## Screening oxygen-doped crystals by change in volume per atom

Here we go through 10 oxygen-doped crystals, calculating the change in volume per atom of one at a time with MACE-MPA-0 in MACE, until one reaches 0.360 % within 0.040 %. Here are the distances to the site's neighbours of the candidates, from calculations done before.

```
candidate,crystal structure,defect,mean distance to neighbours (Å)
GaInN2,P3m1,"O-doped, cell of 36 atoms",2.1868
Ta4CN,P-3m1,"O-doped, cell of 24 atoms",2.2411
ZrTi4N5,I4/m,"O-doped, cell of 30 atoms",2.2700
Ta5NbN6,Pmm2,"O-doped, cell of 24 atoms",2.2548
AlGa3P2N2,Cm,"O-doped, cell of 32 atoms",2.1261
Ti2CN,I4_1/amd,"O-doped, cell of 32 atoms",2.1950
YSc3InN5,R3m,"O-doped, cell of 40 atoms",2.3374
Sc5InN6,Cmmm,"O-doped, cell of 24 atoms",2.3129
Ta2NbN3,P-6m2,"O-doped, cell of 24 atoms",2.2561
ZrHfCN,R3m,"O-doped, cell of 28 atoms",2.3763
```

For oxygen-doped crystals, earlier results suggest that as the distance to the site's neighbours rises, the change in volume per atom tends to fall. That helps in choosing which candidate to try.

For O-doped Ta5NbN6, the first candidate, the change in volume per atom is 0.263 %.

Too low, so we pick a smaller distance to the site's neighbours. For O-doped Ta4CN, with 2.2411 Å, we get 0.217 %.

With O-doped Ta4CN, we moved away from the target, which the rule of thumb did not predict. The distance to the site's neighbours alone does not decide the outcome. The search continues. Since the value is too low, we move to O-doped Ti2CN, which has a smaller distance to the site's neighbours (2.1950 Å). The result is 0.355 %.

This is the crystal we were after, which ends the search after three runs.